## Screening crystals that contain sulfur by effective hole mass

We search 12 crystals that contain sulfur for one with an effective hole mass of 0.35 mₑ, within 0.04 mₑ. One candidate at a time is calculated with PBE in Quantum ESPRESSO.

Each candidate's band gap is known from earlier calculations. The values are:

```
candidate           band gap (eV)
K3PSe2S2 (Fmm2)               2.1
Sc3BePS4 (P-43m)              1.3
SiGe2PbS5 (Cm)                0.6
Mg2ZrTiS6 (R3)                1.1
Sr4Se3S (Pm-3m)               2.3
VCu3SeS3 (R3m)                0.9
Cd7Te2Se2S3 (Imm2)            0.3
Na3PSe2S2 (Fmm2)              1.6
Cs2S3 (Cmc2_1)                1.4
Cd7SeS6 (R3m)                 0.6
NaLiTa2S6 (R3)                1.0
InHgAsS3 (Cc)                 0.9
```

Earlier results for crystals that contain sulfur show that those with a larger band gap mostly have a larger effective hole mass. This rule guides the choice of the next candidate. Candidate 1 is Sc3BePS4, with a calculated effective hole mass of 1.12 mₑ. The value exceeds the target, so a crystal with a smaller band gap comes next. For VCu3SeS3, with 0.9 eV, the result is 0.69 mₑ. To lower the result, we choose a smaller band gap. The candidate Cd7SeS6 (0.6 eV) gives 0.36 mₑ. The value is within the tolerance. This crystal is therefore the one sought, and the search ends after three runs.